**Finding the right share of Al replaced by Ga for a chosen mean nearest-neighbour distance in AlN (rock salt)**

At which share of Al replaced by Ga does the mean nearest-neighbour distance of AlN (rock salt) reach 2.022 Å, give or take 0.004 Å? Calculations with PBEsol in VASP can answer that. Results can be obtained for 0, 25, 50, 75 and 100 % and nothing in between.

The search opens at 75 %, with a result of 2.091 Å. That is too high, and a single run does not show which way to go, so the next run is at 50 %. It gives 2.070 Å. That was a step the right way, but not a big enough one. At 25 %, further along, the result is 2.047 Å. The step was in the right direction but too short, so we go on to 0 % and get 2.022 Å. That is within the tolerance, so the search ends here after four runs.